Finding the share of Sb replaced by As that gives AlGa2Sb3 (Cm) the wanted lattice parameter a

We're searching for the share of Sb replaced by As that gives AlGa2Sb3 (Cm) a lattice parameter a of 17.863 Å, plus or minus 0.070 Å, by running PBEsol in VASP at several settings. The set of possible runs is limited to 0, 33.3, 66.7, 83.3 and 100 %.

So first we try 33.3 %. That gives 18.354 Å. That's over the target, and a single run doesn't show the direction. So we try 83.3 %, and that gives 17.656 Å.

A linear estimate from the last two points puts the target near 68 %. So we go to 66.7 %, the closest available setting, and get 17.884 Å. That meets the target of 17.863 Å within the tolerance. The search took three runs in total.